We want the pressure at which Ru (hcp) has a change in volume per atom of -3.107 %, to within 0.100 %. The runs use PBEsol in Quantum ESPRESSO 7.5. The available settings are 4, 8, 12 and 16 GPa. There are no runs at any other setting.

Starting point: 4 GPa, which gives -1.109 %. Too high at an extreme setting means the search can only move one way. The next run uses 12 GPa and returns -3.136 %. That meets the target of -3.107 % within the tolerance, which ends the search.